# Finding the right strain along [001] under uniaxial stress for a target transverse strain of CuPt3 (Pmmm)

Using MACE-MPA-0 in MACE, we search for the strain along [001] under uniaxial stress that gives CuPt3 (Pmmm) a transverse strain of 0.68 %, within a tolerance of 0.08 %. Calculations can be done at -2.4, -1.2, +1.2 and +2.4 % and at no other settings.

Our first calculation is at +1.2 %, and it gives -0.44 %. We are too low at the moment. Recall that a crystal that is stretched in one direction usually shrinks across it. Following that, we try -2.4 % next, which gives 0.84 %. Between -2.4 % and +1.2 % lies the answer, so we go to -1.2 % next. The result is 0.43 %. So the search ends without a match. Between -2.4 % and -1.2 % the result crosses 0.68 %, yet both results miss the tolerance. We report -2.4 %, which gives 0.84 %, as the closest. A linear estimate puts the target at about -1.9 %.